The aim here is to find the strain along [010] under uniaxial stress at which MgSnO2 (Imma) attains a band gap of 1.96 eV, to within 0.01 eV. The answer comes from calculations with r2SCAN+D3(BJ), run in VASP. Within this study, a crystal can be computed at -3.6, -2.4, -1.2 and 0 % only.

The first run, at 0 %, gives 2.01 eV. Since the first run already used an extreme setting and its result came out too high, there was no choice about the direction of the next step. That step was -2.4 %, with a result of 1.84 eV. On a linear estimate from the last two runs, the target lies near -0.7 %. The nearest setting on offer is -1.2 %, with a result of 1.96 eV. With this result inside the tolerance, the search is complete after three runs.